**Finding the strain along [001] under uniaxial stress at which SiGe (zinc blende) has the desired volume per atom**

This search concerns SiGe (zinc blende): which strain along [001] under uniaxial stress brings its volume per atom to 21.157 Å³, within 0.020 Å³? Each run is a calculation with Tersoff in LAMMPS 22 Jul 2025. Runs can be carried out at the following settings only: -3.6, -2.4, -1.2 and 0 %.

The initial run at 0 % gives a value of 21.272 Å³. It is known that stretching a crystal usually gives it more volume. With the current value too high, this points to −1.2 % as the next setting, which gives 21.166 Å³. This value meets the tolerance, and no further runs are needed.